At what biaxial strain in the (110) plane does the strain normal to the plane of TaW3 (Pm-3n) reach 2.03 %, within 0.20 %? We answer this with PBEsol calculations in VASP 6.6.1. Runs are limited to -2, -1, +1 and +2 %, and no intermediate settings are available.

A first calculation is made at +2 % and gives -2.01 %. Physically, a crystal that is stretched in a plane usually gets thinner across it. As the value so far is too low, the next run was made with +1 %, which yields -1.03 %. A straight line through the last two runs reaches the target at about -2.1 %. The nearest available setting is -2 %, which gives 2.16 %. With this, the target of 2.03 % is met within the tolerance, and the search stops here.